## Biaxial strain in the (0001) plane needed for the target mean nearest-neighbour distance of Si5Ge3Sn2 (R3m)

We look for the biaxial strain in the (0001) plane at which Si5Ge3Sn2 (R3m) has a mean nearest-neighbour distance of 2.4429 Å, within 0.0009 Å. All runs use PBE in VASP 6.6.1. Only the settings -1.5, -0.75, 0, +0.75 and +1.5 % are available for runs.

We start at 0 % and obtain 2.4522 Å.

So far the result is too high, and stretching a crystal usually moves its atoms apart. The search therefore moves to -1.5 %, giving 2.4431 Å.

The target, 2.4429 Å, is met within tolerance. Search complete.